## Cd (hcp): the isotropic strain for a given pressure

At which isotropic strain does the pressure of Cd (hcp) reach 3.1 GPa, within 0.4 GPa? Calculations with PBE in the unnamed code answer this. Results can be obtained at -3, -2.5, -2, -1.5, -1, +0.5, +1, +1.5, +2, +2.5 and +3 % only.

At -1.5 %, the first calculation gives 2.3 GPa.

So far the value is too low. It is known that compressing the lattice raises the pressure. This points to -2.5 % as the next setting. The result is 4.2 GPa.

The linear estimate from the last two runs is about -1.92 %. The next run uses the nearest available setting, -2 %, and gives 3.2 GPa.

This lies within the tolerance. The search ends after three runs.